## Searching crystals that contain arsenic for a target mean nearest-neighbour distance

The task is to find, among 11 crystals that contain arsenic, a crystal with a mean nearest-neighbour distance of 2.68 Å, within 0.03 Å. Each candidate is calculated in turn with rev-vdW-DF2 in Quantum ESPRESSO 7.5.

The candidates and their mean atomic mass, which is known in advance, are as follows.

```
candidate	mean atomic mass (u)
AsS (C2/c)	53
GaAs (wurtzite)	72
B2AsN (Pmm2)	28
InAuAsCl (P3m1)	106
MoAsI (P-6m2)	99
AlBAs2 (P-62m)	47
Ga3B3As2N4 (P3m1)	37
Ge2SbAsTe5 (P3m1)	109
NaMg2As2 (R-3m)	44
NbCrAs2Cl2 (P-6m2)	61
As4SeS (P-3m1)	68
```

In earlier results for crystals that contain arsenic, mean atomic mass and mean nearest-neighbour distance mostly rise together: a higher mean atomic mass tends to mean a larger mean nearest-neighbour distance. First up is GaAs. Its mean nearest-neighbour distance is 2.46 Å. Since the result is below the target, we pick a crystal with a higher mean atomic mass, namely MoAsI (99 u). It gives 2.68 Å. That matches the target of 2.68 Å, so this is the crystal we were looking for, found after two runs.